The aim here is to find the biaxial strain in the (010) plane at which the volume per atom of GaCuW2O8 (P2) reaches 11.148 Å³, to within 0.009 Å³. This was done with calculations using PET-OMat-S+D3(BJ) in UPET. The calculations were limited to the settings 0, +0.5, +1 and +1.5 %. Any answer therefore refers to one of these values rather than to a point in between.

Starting at 0 % gives a value of 11.026 Å³.

It is known that stretching a crystal usually gives it more volume. As the result up to this point was too low, this pointed towards +0.5 %, which gave 11.084 Å³.

A straight line through the last two runs reaches the target at about +1.05 %. The nearest available setting is +1 %, which gives 11.143 Å³.

This is close enough to 11.148 Å³ to meet the tolerance, and so the search ended.

A summary of each run, in the sequence in which they were made, is given in the table below.

\begin{tabular}{lr}
\hline
strain (\%) & volume per atom (Å³) \\
\hline
0 & 11.026 \\
0.5 & 11.084 \\
1 & 11.143 \\
\hline
\end{tabular}